Here's the question. At what biaxial strain in the (001) plane does the strain normal to the plane of YS (rock salt) reach -0.13 %, within 0.03 %? We answer it with rev-vdW-DF2 calculations in CP2K. Runs are possible at -1.6, -0.8, +0.8 and +1.6 %. That's the full list.

First run: -1.6 %. Result: 0.30 %. Our value is too high. Because a crystal that is stretched in a plane usually gets thinner across it, the next step is -0.8 %. It gives 0.15 %. The straight line through the last two results reaches the target near +0.69 %. So next is +0.8 %, the closest we have. That gives -0.15 %. Close enough to -0.13 %. We can stop.